**Matching a formation energy within crystals that contain germanium**

Target: a formation energy of -0.44 eV/atom ± 0.07 eV/atom, among 11 crystals that contain germanium. Each formation energy is calculated individually with SevenNet-l3i5 in SevenNet.

Known values of mean nearest-neighbour distance from earlier calculations are collected here for all candidates.

```
candidate,structure,mean nearest-neighbour distance (Å)
TiSiGeSnO8,Imm2,1.87
CuAgGeSe3,Cm,2.45
ZrNbGe2O6,P4/mmm,2.16
NiPtSiGe,Pm,2.39
Sr6GeSnO2,Pmma,2.74
MgBeGe2As4,I-4,2.38
GeSnSe2,R3m,2.79
Ge2SnO6,C2,1.79
Ni2SiGe,Pmc2_1,2.32
Co3Pd2Si3Ge2,Cmmm,2.37
Hf4SiGeN8,C2/m,2.02
```

In earlier results for crystals that contain germanium, the formation energy is mostly higher where the mean nearest-neighbour distance is larger. The search relies on this within these crystals.

Starting with Ge2SnO6, we obtain a formation energy of -1.52 eV/atom. The result is below the target. We move to a larger mean nearest-neighbour distance and try Ni2SiGe (2.32 Å), which gives -0.40 eV/atom. This is the crystal the search was looking for.